Among 13 films with (11-20) faces, the search looks for an electron affinity of 4.38 eV, within 0.07 eV. Each candidate is calculated in turn with HSE06 in VASP. Structural relaxation used a different method, PBEsol.

The band gap of each candidate, known from earlier calculations:

| candidate | crystal structure | film | band gap (eV) |
|---|---|---|---|
| Al2BiAs(11-20) | R3m | 4.2 Å | 2.136 |
| ZnS(11-20) | wurtzite | 5.7 Å | 4.029 |
| SnC(11-20) | wurtzite | 5.3 Å, H-capped | 3.924 |
| ZnAlPS(11-20) | – | 13 Å, P at the surface | 2.565 |
| Si3Ge2Sn(11-20) | P3m1 | 4.0 Å, H-capped | 2.758 |
| HgSe(11-20) | wurtzite | 6.5 Å | 1.812 |
| GaIn2As2P(11-20) | P3m1 | 8.3 Å | 1.821 |
| Ga2InAs2P(11-20) | P3m1 | 6.1 Å | 0.975 |
| AlGaSbP(11-20) | P3m1 | 6.1 Å | 1.032 |
| Al2GaSbAs2(11-20) | P3m1 | 8.3 Å | 1.494 |
| Ga2CS(11-20) | R3m | 10.5 Å | 1.868 |
| AlGaPN(11-20) | P3m1 | 6.9 Å | 2.390 |
| Zn2TeS(11-20) | P3m1 | 4.0 Å | 3.912 |

Guide for films with (11-20) faces, from earlier results: a larger band gap mostly comes with a smaller electron affinity. The first candidate is Ga2CS(11-20). Its electron affinity comes out at 3.63 eV. That is too low, so a crystal with a smaller band gap is next: Ga2InAs2P(11-20), at 0.975 eV. It gives 4.55 eV. A straight line through the last two results puts the target at a band gap of about 1.140 eV. Of those left, AlGaSbP(11-20) comes nearest (1.032 eV) and gives 4.41 eV. With this result the search is complete: this crystal meets 4.38 eV.